For MoS2 (P6_3/mmc), find the shear strain between [11-20] and [1-100] at which the mean nearest-neighbour distance comes to 2.385 Å within 0.001 Å. Each run is a calculation with CHGNet 0.3.0+D3(BJ) in the chgnet package. At settings other than 0, +1.5, +3 and +4.5 %, no runs are possible.

The first run, at 0 %, gives 2.403 Å.

Result of the first run: too high, at an extreme setting. That leaves the settings on one side only. Next: +3 %, which gives 2.385 Å.

Here the result meets the target of 2.385 Å within the tolerance, and the search is finished.